**Finding the pressure that gives ZrSe2 (CdI2 type) a chosen minimum optical phonon frequency**

Here we look for the pressure at which the minimum optical phonon frequency of ZrSe2 (CdI2 type) equals 113.9 cm⁻¹, within 0.6 cm⁻¹, based on PBE+D3(BJ) calculations in VASP. Runs are available only at the following settings: 0, 0.5, 1 and 2 GPa.

A first run at 2 GPa yields 122.9 cm⁻¹. Since the first value, taken at one end of the available settings, was too high, the remaining candidates all lie on a single side. Next comes 1 GPa, and it gives 117.0 cm⁻¹. A linear estimate from the last two runs points to about 0.47 GPa. The run is made at 0.5 GPa, the nearest available setting, and yields 114.1 cm⁻¹. The result lies within the tolerance, and the search is finished.